Tuning the volume per atom of Si4SnC5 (R3m) by biaxial strain in the (0001) plane

Calculations with GFN1-xTB in tblite were used to determine at which biaxial strain in the (0001) plane the volume per atom of Si4SnC5 (R3m) came to 11.49 Å³, within 0.06 Å³. Runs were possible at -1.5, 0, +1.5 and +3 % and at no intermediate or further settings.

The first value obtained, at 0 %, was 11.65 Å³. The result up to this point had been too high. As stretching a crystal usually gives it more volume, −1.5 % lay on the side that should correct this, and it gave 11.37 Å³. The target of 11.49 Å³ lay between the results for −1.5 % and 0 %, which were neighbouring settings, but neither result was within the tolerance. The closer of the two was −1.5 %, with 11.37 Å³. A straight line between the two results reached the target at about −0.9 %.